Using TASK in GPAW, we searched for the biaxial strain in the (010) plane giving a band gap of 1.36 eV for Sb2Se3 (Pnma), to within 0.01 eV. Structural relaxation had been done separately, with HSE06+D3. Only the settings -3, -2, -1 and 0 % were accessible to the calculations.

At 0 %, the first result was 1.60 eV. With the first run at one end of the range and its value too high, the remaining settings all lay on one side. We ran -2 % next and obtained 1.44 eV. A straight line through the last two runs reached the target at about -3.0 %. The nearest available setting was -3 %, which gave 1.36 eV. The value was within the tolerance, which ended the search.